The question is at which biaxial strain in the (001) plane the band gap of Si3SnO8 (Immm) equals 4.541 eV, to within 0.040 eV. It is answered by MS2 calculations carried out in GPAW. Structures used in these calculations had been relaxed with PBE. Runs are available only at the following settings: -3, -2, -1 and 0 %.

First run: setting −2 %, result 4.295 eV.

Since the value falls short of the target and a single point gives no slope, a run at −1 % follows. Result: 4.037 eV.

A straight line through the two most recent results crosses the target at approximately −3.0 %. Calculated at −3 %: 4.543 eV.

This is within the tolerance, and the search ends.

The table records each run in the sequence in which it was performed.

```
strain (%)  band gap (eV)
−2                  4.295
−1                  4.037
−3                  4.543
```